# Worked example: the biaxial strain in the (010) plane at which TiNbCo4 (Pmma) reaches a given density

For TiNbCo4 (Pmma) we seek the biaxial strain in the (010) plane that brings its density to 8.523 g/cm³, allowing a tolerance of 0.010 g/cm³. The calculations are run with PBEsol in Quantum ESPRESSO 7.5. Only the settings 0, +0.8, +1.6 and +2.4 % can be computed. Intermediate values are not available.

A first calculation at +0.8 % yields 8.605 g/cm³.
It is known that stretching a crystal usually lowers its density. With the present result too high, that points us towards +1.6 %, and the calculation there gives 8.519 g/cm³.
The value is now close enough to 8.523 g/cm³, and no further runs are needed.